Suppose we need the volume per atom of In2Ge2O7 (Fd-3m) to be 10.282 Å³, within 0.010 Å³. We find the pressure that achieves this by calculating with PET-MAD-S 1.6 in UPET at one setting after another. Only a fixed set of settings is available for the runs, namely 0, 1.5, 3 and 4.5 GPa.

The first run, at 0 GPa, gives 10.484 Å³. The result so far is too high. Since pressure lowers the volume per atom, the next setting should lie on the side that corrects this, so we ran 1.5 GPa, which gave 10.415 Å³. From a linear estimate based on the last two runs, about 4.4 GPa should reach the target. The closest setting available is 4.5 GPa, giving 10.283 Å³. This meets the target within the tolerance, and the search stops here. All together, three runs were made.